**Selecting from crystals of space group P2_1/m that contain sulfur for a required volume per atom**

This section describes a search over 8 crystals of space group P2_1/m that contain sulfur. The target is a volume per atom of 25.192 Å³, with a tolerance of 0.500 Å³, and each volume per atom is computed with MACE-MPA-0+D3(BJ) in MACE 0.3.16, one candidate at a time. Below are the candidates together with their known mean atomic mass.

```
candidate  mean atomic mass (u)
BaCSNCl                      46
In2SeS                       85
ZrS3                         47
AuSO3                        55
LaLuS3                       82
CuSO3                        29
AgSO3                        38
Sb2TeSeS                     96
```

Earlier results for crystals of space group P2_1/m that contain sulfur show that those with a higher mean atomic mass mostly also have a larger volume per atom. We used this to guide the choice of candidates.

For AuSO3, the first candidate, the calculated volume per atom is 14.419 Å³. The last result falls short, so we go to Sb2TeSeS, where the mean atomic mass is higher (96 u). The calculation gives 27.702 Å³. A straight-line estimate through the latest two results gives a mean atomic mass of about 88 u. Of the candidates not yet calculated, In2SeS lies nearest, at 85 u, and yields 24.869 Å³. This crystal is the one the search was after. Finding it took three runs in total.